Finding the strain along [11-20] under uniaxial stress that gives GeSn4Se5S5 (P3m1) a target mean nearest-neighbour distance

Target: a mean nearest-neighbour distance of 2.595 Å for GeSn4Se5S5 (P3m1), within 0.001 Å. The setting varied is strain along [11-20] under uniaxial stress, and each run is carried out with PET-OMat-S+D3(BJ) in UPET 0.3.1. No intermediate settings are available, as runs are limited to -3, -2, -1 and 0 %.

We start at -2 %, which gives 2.603 Å. Because stretching a crystal usually moves its atoms apart and the current value is too high, the workflow selects -3 % as the next setting. It returns 2.595 Å. This lies within the tolerance, so the search ends.